Choice of share of Ga replaced by Al for a target formation energy in Ga5SbP4 (Imm2)

Task: find the share of Ga replaced by Al that brings the formation energy of Ga5SbP4 (Imm2) to -0.47 eV/atom (tolerance 0.01 eV/atom). Method: PET-MAD-S 1.6, program: UPET. Only the following settings are available for calculation: 0, 20, 60, 80 and 100 %.

The search begins at 80 %, where the value is -0.55 eV/atom. Too low. To find the direction, a second run follows at 60 %, with the result -0.52 eV/atom. A line through the last two points meets the target at about 27 %. The run at 20 %, the nearest setting, yields -0.47 eV/atom. This meets the target -0.47 eV/atom within the tolerance. The search ends, having taken three runs.